The question is which of 14 films with (110) faces has an ionisation energy of 4.690 eV, within 0.200 eV. We calculate the ionisation energy with HSE06@PBE in GPAW, one candidate at a time. One thing to keep in mind: the structures were relaxed beforehand with a different method, PBE.

We can start from what earlier calculations tell us, namely the band gap of each candidate:

| candidate | crystal structure | film | band gap (eV) |
|---|---|---|---|
| LaOF(110) | half-Heusler | 6.1 Å | 4.8 |
| SnTe(110) | rock salt | 13.6 Å | 0.8 |
| ZnS(110) | zinc blende | 15.4 Å | 3.3 |
| Na2S(110) | antifluorite | 9.3 Å | 3.2 |
| Pb2SeS(110) | P4/mmm | 6.1 Å | 2.0 |
| SnO2(110) | I-42d | 10.3 Å | 3.1 |
| CaMgGe(110) | half-Heusler | 14.4 Å | 1.1 |
| BaSrCl2F2(110) | Imma | 6.5 Å | 6.3 |
| SiO2(110) | C222_1 | 4.4 Å | 7.2 |
| AlAs(110) | – | 12 Å, As at the surface | 1.7 |
| BaCaCl4(110) | – | 10 Å, Ca at the surface | 5.7 |
| SnSe2(110) | I-42d | 13.4 Å | 2.1 |
| MgSe(110) | rock salt | 3.9 Å | 2.6 |
| LiI(110) | rock salt | 4.3 Å | 4.8 |

For films with (110) faces, the band gap and the ionisation energy have mostly risen together in earlier results: a larger band gap, a higher ionisation energy. That tells us where to look next.

1. We start with BaCaCl4(110), and its ionisation energy comes out at 7.549 eV.
2. Too high. We go to a smaller band gap and take Pb2SeS(110), whose band gap is 2.0 eV. That gives 4.808 eV.

That's close enough to 4.690 eV: Pb2SeS(110) comes out at 4.808 eV, and we needed two runs.